At what biaxial strain in the (0001) plane does the in-plane stress of SiO2 (P3_221) come to -2.3 GPa, within 0.2 GPa? This is settled by calculations with UPET 0.3.1 using PET-MAD-S 1.6. Because runs can be performed only at -2.4, -1.2, +1.2 and +2.4 %, the discussion that follows is confined to these settings.

At +2.4 %, the initial calculation yields 2.1 GPa. The result so far was too high, and since more stretching needs more tensile stress, the next run used -1.2 %, which gave -1.1 GPa. Linear estimation from the two most recent results places the target near -2.5 %. The closest setting on offer is -2.4 %, where the result is -2.3 GPa. This value is within the tolerance of the target, so no further runs were needed, and the search was complete after three runs.